This search asks which share of Li replaced by Na gives LiH (rock salt) a lattice parameter a of 4.7725 Å, with a tolerance of 0.0400 Å. The answer comes from a series of calculations with PBEsol in GPAW 26.7.0. Only 0, 25, 50, 75 and 100 % are available as settings for the runs, and any answer must be chosen from among them.

Our first calculation, at 50 %, yields 4.4580 Å. This is too low, but from a single run we cannot yet tell which way to go, so we make a second run at 75 %. It gives 4.6284 Å. If we draw a straight line through the two most recent results, it meets the target near 96 %. We therefore run at 100 %, the closest available setting, and get 4.7779 Å. With 4.7779 Å at 100 %, we have reached the target of 4.7725 Å. The search took three runs.

The following table sums up each run discussed so far, starting with the earliest.

```
share replaced (%)   a (Å)
50                  4.4580
75                  4.6284
100                 4.7779
```